We look for the biaxial strain in the (001) plane that gives BaBiO3 (C2/m) a volume per atom of 16.67 Å³, to within 0.04 Å³, using PET-OMAD-S in UPET. The only settings we can calculate are -1.5, 0, +1.5 and +3 %.

At 0 % the calculation returns 16.41 Å³.
The current value is too low. Because stretching a crystal usually gives it more volume, the search continues with +3 % and gets 16.93 Å³.
The linear estimate from the last two runs points to +1.5 %. We run at +1.5 %, the closest setting we have, and get 16.66 Å³.
This is within the tolerance, so the search stops here.